For CdI2 (single layer), which biaxial strain in its plane gives an ionisation energy of 6.39 eV, to within 0.01 eV? Calculations with PBEsol, run in ABINIT 10.8.3, will tell us. The runs are restricted to 0, +0.75, +1.5 and +2.25 %, and no other settings can be used.

We start at 0 %, which gives 6.28 eV.

At the extreme setting the value is too low. With no setting further out to try, the search has to continue on the opposite side, and +1.5 % is the next candidate. Its result is 6.39 eV. The target of 6.39 eV is met within the tolerance, and the search ends here.